For InNi2Bi (P4mm), the pressure is varied until the lattice parameter c comes to 5.247 Å within 0.007 Å. Method: r2SCAN, program: the unnamed code. Only the settings 0, 4, 8, 12 and 16 GPa are available for calculation.

Run 1, at 0 GPa: 5.347 Å. Result so far: too high. It is known that pressure usually shortens the lattice parameters. Accordingly, 4 GPa was run next and gave 5.301 Å.

By a straight line through the two latest results, the target lies at about 8.7 GPa. The run at 8 GPa, nearest to it, gives 5.264 Å. The last step went the right way but not far enough, so 12 GPa is tried next. It gives 5.231 Å. No setting meets the tolerance. The target of 5.247 Å lies between the results for 8 GPa and 12 GPa, which are neighbouring settings, but neither result is close enough. The closest is 12 GPa, with 5.231 Å. A straight line between the two results reaches the target at about 10.1 GPa.